Task: find the pressure that brings the band gap of RbBr (rock salt) to 5.54 eV. The result may deviate by 0.01 eV. We compute with HSE06@PBE in GPAW. All structures had been relaxed with r2SCAN before this step. We can run the calculation at 0, 0.5, 1 and 2 GPa, and at no other setting.

The search begins at 0 GPa. This gives 5.38 eV.

An extreme setting was tried first. The value there is too low. Only one direction is left open. Setting 1 GPa is run next. It yields 5.54 eV. That lies within the tolerance. The search took two runs.